We ask at which pressure the volume per atom of Ti2Si3C5 (P3m1) reaches 10.94 Å³, within 0.04 Å³. We answer this with SevenNet-0 calculations in SevenNet 0.13.0. Calculations are available only at 0, 5, 10 and 20 GPa.

The first run, at 0 GPa, gives 11.44 Å³. The result to date is too high. The next step follows from the fact that pressure lowers the volume per atom. Setting 5 GPa gives 11.18 Å³. A linear estimate from the last two runs points to about 9.6 GPa. We run the closest available setting, 10 GPa. This yields 10.96 Å³. The target, 10.94 Å³, is thus met within the tolerance. In total the search took three runs.